Aim: find the biaxial strain in the (001) plane at which TiO2 (Pbcn) has a minimum direct gap of 2.63 eV, within 0.01 eV, using PBEsol in Quantum ESPRESSO. Calculations can be done at -1.5, -1, -0.5 and 0 % and at no other settings.

The first run, at 0 %, gives 2.71 eV. Because the first run already sits at the end of the available range and its result is too high, the search continues on the one remaining side with -0.5 %, which yields 2.69 eV.

Still short of the target, the search goes further to -1 %: 2.66 eV. From the last two runs, a straight line points to about -1.50 %. Running at the nearest setting, -1.5 %, gives 2.63 eV. With this result inside the tolerance, the search is complete.